For Sb2Te3 (R-3m), we look for the strain along [11-20] under uniaxial stress that gives a transverse strain of -0.49 % (within 0.05 %). Calculations with PBE+D3(BJ) in VASP will tell us. Our choice is limited to -1.5, -0.75, +0.75 and +1.5 %. Any other setting is outside what we can compute.

We start at -1.5 %. The result is 0.50 %. So far the value is too high. Since a crystal that is stretched in one direction usually shrinks across it, the search moves to -0.75 %. That run gives 0.25 %. Fit a straight line to the last two points. The target falls at roughly +1.47 %. So we run at +1.5 %, the nearest setting. We get -0.52 %. That meets the tolerance. No further runs are needed.